**A search of crystals that contain tellurium for a given band gap**

Exercise: which of 13 crystals that contain tellurium has a band gap of 1.10 eV, within 0.08 eV? The band gap is calculated one candidate at a time with HSE06@PBE in GPAW 26.7.0. Structural relaxation was carried out separately, with PBEsol, prior to these calculations. For all candidates, the mean atomic mass is available beforehand:

```
candidate     structure  mean atomic mass (u)
Zn3CdTeSe3           Cm                    84
In2TeS           Pmn2_1                    97
Mg5CdTe5Se           Cm                    79
ZrTeO5             Amm2                    43
Zn2Cd2Te2SeS       Amm2                    90
Na2YTe2F           Cmmm                    68
LiGaTeS             R3m                    59
Cd10TeSe8S           Cm                    96
GaBTeO2              Cc                    48
Zn4Te3S           P-43m                    85
LiY3TeSeS3          P-6                    64
Sr2TeS           P4/mmm                    84
CdSnTe2           P-4m2                   122
```

In earlier results for crystals that contain tellurium, crystals with a higher mean atomic mass mostly have a smaller band gap. This rule, which applies to crystals that contain tellurium, directs the search.

The first candidate is Mg5CdTe5Se. Its band gap comes out as 2.75 eV. The value exceeds the target, so the choice moves to a higher mean atomic mass. In2TeS (97 u) gives 0.69 eV. This is too low, so a crystal with a lower mean atomic mass is tried next: Zn3CdTeSe3, whose mean atomic mass is 84 u. It gives 1.21 eV. Drawing a straight line through the last two points gives a target mean atomic mass of about 87 u. The candidate closest to this is Zn4Te3S, with 85 u. It yields 1.95 eV. Contrary to the expected trend, Zn4Te3S lies further from the target. The mean atomic mass alone does not decide the outcome, and we proceed. Since the result lies above the target, we turn to a crystal with a higher mean atomic mass, namely Cd10TeSe8S at 96 u. It gives 1.14 eV. This crystal is the one sought, and the search ends.